For a set of 12 crystals that contain selenium, the task is to find one with a minimum direct gap of 1.9 eV, within 0.1 eV. Candidates are calculated one by one with r2SCAN in VASP 6.6.1. The calculations used crystal structures that had been relaxed beforehand with PBE.

The mean atomic mass is already known for each candidate and is listed in the table below.

| candidate | structure | mean atomic mass (u) |
|---|---|---|
| Mn2TeSe | P-6m2 | 79 |
| ZnSe | zinc blende | 72 |
| GaTlTeSe | Fmmm | 120 |
| Sn2Pb3SeS4 | R3m | 107 |
| Cd2SeS | P3m1 | 84 |
| AlGa2InSe6 | Cm | 76 |
| Cd3Hg2SeS4 | R3m | 95 |
| Mg2SeS | R3m | 40 |
| YTlSeO | Pmm2 | 97 |
| Bi2Se3 | Pnma | 131 |
| Zn2SeS | R3m | 60 |
| Au4SeS | Amm2 | 150 |

The choice was guided by earlier results for crystals that contain selenium, among which those with a higher mean atomic mass mostly have a smaller minimum direct gap.

1. Starting with ZnSe, the calculated minimum direct gap is 1.7 eV.
2. The value lies below the target. The next candidate, Zn2SeS, has a lower mean atomic mass of 60 u and gives 1.9 eV.

The calculation for Zn2SeS gives 1.9 eV, which meets the target of 1.9 eV. In total, two runs were needed.